## The share of S replaced by O that brings Li2S (antifluorite) to a chosen density

At what share of S replaced by O does the density of Li2S (antifluorite) reach 1.72 g/cm³, within 0.02 g/cm³? Calculations with AM05 in Quantum ESPRESSO answer the question. The calculations could be run only at 0, 25, 50, 75 and 100 %.

A first run at 100 % returns 2.03 g/cm³. Starting at one end of the range gave a value above the target. The search can now only go in one direction. It continues with 75 %. The result there is 1.90 g/cm³.

Following a straight line through the last two points leads to about 40 %. The nearest setting on offer is 50 %, and it yields 1.81 g/cm³. A linear estimate from the last two runs puts the target near 25 %. We run at 25 %, the nearest setting. The result is 1.73 g/cm³. That is within the tolerance, so the search ends here.